Crystals that contain titanium screened for a target elastic constant C44

Which of 15 crystals that contain titanium has an elastic constant C44 of 44 GPa, to within 4 GPa? Candidates are calculated one after another with SevenNet-0 in SevenNet. The following table lists the formation energy of the candidates, taken from previous calculations.

| candidate | structure | formation energy (eV/atom) |
|---|---|---|
| Ti3Co3Si2Ge | P-62m | -0.7767 |
| LaTiAl2O6 | P4/mmm | -2.8266 |
| TiW3C2 | P6_3/mmc | 0.0293 |
| TiNiCu2 | F-43m | -0.2090 |
| TiGaInAs3 | P3m1 | -0.3014 |
| TiTaCo2 | P4/mmm | -0.2769 |
| TiNbPb2O6 | P4/mmm | -2.1486 |
| TiRuPb2O6 | Fm-3m | -1.6421 |
| Ti2Nb2Co5Ni | P4/mmm | -0.2279 |
| HfTiSO | P3m1 | -1.7266 |
| TiPt3 | Cu3Au type | -0.8682 |
| ScTi6Sn6 | P6/mmm | -0.4642 |
| Hf2Ti2TaN5 | R3m | -1.6220 |
| SrLaTiAlO6 | F-43m | -3.2463 |
| TiNbInC | P6_3mc | -0.6228 |

In earlier results for crystals that contain titanium, those with a higher formation energy have, for the most part, a lower elastic constant C44. The selection of candidates takes this into account. The initial calculation, for Ti3Co3Si2Ge, returns 68 GPa. Too high, so TiNiCu2 is tried next, with a higher formation energy of -0.2090 eV/atom. Its result is 33 GPa. A linear estimate from the two most recent results places the target near a formation energy of -0.3874 eV/atom. The closest remaining candidate is ScTi6Sn6 (-0.4642 eV/atom), which yields 36 GPa. With the value too low, TiNbInC is chosen next for its lower formation energy of -0.6228 eV/atom. The calculation returns 46 GPa. The result is within the tolerance, and the search ends with this crystal.